At which biaxial strain in the (001) plane does RbCdSb (P4/nmm) reach a mean nearest-neighbour distance of 3.2245 Å, to within 0.0030 Å? This is settled by rSCAN calculations run in VASP. We can run at -1.2, 0, +1.2 and +2.4 %, with nothing in between.

Starting point +1.2 % yields 3.2437 Å.

Because stretching a crystal usually moves its atoms apart, a value that is too high means stepping toward 0 %. Result: 3.2256 Å.

Done after two runs: 0 % gives 3.2256 Å, close enough to 3.2245 Å.